Crystals of two elements with a given Fermi velocity

The search seeks, among 13 crystals of two elements, one with a Fermi velocity of 3.294 ×10⁵ m/s to within 0.300 ×10⁵ m/s, calculating each candidate in turn with RPBE in the unnamed plane-wave code. Earlier calculations provide the volume per atom for every candidate, as shown below.

| candidate | structure | volume per atom (Å³) |
|---|---|---|
| TaN | rock salt | 10.936 |
| CdTe | NiAs type | 30.313 |
| NiSi2 | fluorite | 13.695 |
| TiSi2 | fluorite | 17.959 |
| CoMo | R-3m | 13.646 |
| RuSi2 | fluorite | 15.466 |
| NbN | rock salt | 10.955 |
| CoSi2 | fluorite | 13.048 |
| CoMo | CsCl type | 13.818 |
| TiAl | P4/nmm | 16.944 |
| CoTe | NiAs type | 18.009 |
| HfN | rock salt | 11.970 |
| ZrN | rock salt | 12.315 |

In earlier results for crystals of two elements, those with a larger volume per atom mostly showed a lower Fermi velocity. Candidates are chosen with this in mind. Calculation begins with TiSi2, whose Fermi velocity is 3.784 ×10⁵ m/s. To lower the result, CoTe, with a larger volume per atom of 18.009 Å³, is calculated next: 3.341 ×10⁵ m/s. The target is reached with CoTe, at 3.341 ×10⁵ m/s, after two runs.